Screening crystals that contain bismuth for a target formation energy

Among 8 crystals that contain bismuth, one with a formation energy of −1.3179 eV/atom within 0.0700 eV/atom is sought. PBE calculations in the unnamed plane-wave code, one candidate at a time.

The volume per atom of the candidates, from earlier calculations:

<table>
<tr><th>candidate</th><th>structure</th><th>volume per atom (Å³)</th></tr>
<tr><td>InBiTeS2</td><td>Imm2</td><td>39.246</td></tr>
<tr><td>KSn2BiO6</td><td>Fm-3m</td><td>13.713</td></tr>
<tr><td>CaAg4Bi2</td><td>R-3m</td><td>23.831</td></tr>
<tr><td>AlBiO3</td><td>I4/mcm</td><td>11.023</td></tr>
<tr><td>ScAlGaBiO6</td><td>R3</td><td>11.253</td></tr>
<tr><td>PdPtSnBi</td><td>P3m1</td><td>22.134</td></tr>
<tr><td>LiBiO3</td><td>R-3</td><td>13.073</td></tr>
<tr><td>PbBi</td><td>P4/mmm</td><td>32.283</td></tr>
</table>

For crystals that contain bismuth, earlier results link a larger volume per atom mostly to a higher formation energy. The choice of candidates follows this. For InBiTeS2, the first candidate, formation energy is −0.2409 eV/atom. Above the target, so a smaller volume per atom is tried next. CaAg4Bi2, at 23.831 Å³, gives −0.1877 eV/atom. Against the rule of thumb, the result for CaAg4Bi2 moved away from the target. Volume per atom alone does not decide it. Search continues. To bring the value down, we move to ScAlGaBiO6, whose volume per atom of 11.253 Å³ is smaller. Its result is −2.2859 eV/atom. By a straight line through the last two results, the target lies near a volume per atom of 17.056 Å³. KSn2BiO6, at 13.713 Å³, comes nearest and gives −1.3312 eV/atom. Match found after four runs: this crystal meets −1.3179 eV/atom within tolerance.